The goal is a minimum direct gap of 0.67 eV, within 0.06 eV, among 11 crystals of space group R3m. We calculate candidates one by one with PBE+D3(BJ) in CP2K 2026.2. We take the structures from an earlier relaxation with PBEsol.

The following table gives the mean atomic mass, known in advance, for each candidate.

```
candidate   mean atomic mass (u)
MgZn3CdS5                  49.32
Mg2AsI                     62.61
Ga5As3P2                   63.53
Zn2SeS                     60.45
GaAlAs2                    61.64
SiC3                       16.03
ZnS                        48.72
Mg2Zn3O5                   32.47
MgZnO2                     30.42
Al4InAs3P2                 50.95
CuAgBr2                    82.81
```

Earlier results for crystals of space group R3m suggest a rule of thumb. If the mean atomic mass is higher, the minimum direct gap is mostly smaller, and this steers the search.

For Mg2Zn3O5, the first candidate, we get 1.24 eV.

Since the value is too high, we try ZnS, which has a higher mean atomic mass (48.72 u). It gives 2.21 eV.

ZnS moves the result away from the target, which shows the limits of the mean atomic mass as a guide. We need a lower result, so we take CuAgBr2, with a higher mean atomic mass of 82.81 u. The calculation gives 0.20 eV.

The value falls short, and Mg2AsI (mean atomic mass 62.61 u, which is lower) comes next, giving 0.70 eV.

The search therefore ends with this crystal as the one we are looking for.